# Finding the share of In replaced by Ga that gives In2O3 (R-3c) a target density

Question: at which share of In replaced by Ga does the density of In2O3 (R-3c) come to 6.497 g/cm³, within 0.050 g/cm³? I answer it with MACE-MPA-0+D3(BJ) calculations in MACE 0.3.16. The available settings are 0, 25, 50, 75 and 100 %, and nothing in between.

First run, at 25 %: 6.993 g/cm³.
The value is too high, and one run gives no direction. Second run at 75 %: 6.618 g/cm³.
A straight line through the last two runs reaches the target at about 91 %. The nearest setting available is 100 %, which gives 6.361 g/cm³.
I found no setting within the tolerance. Between the neighbours 75 % and 100 % the result passes 6.497 g/cm³, at about 87 % if I draw a straight line. The nearer of the two is 75 %, with 6.618 g/cm³.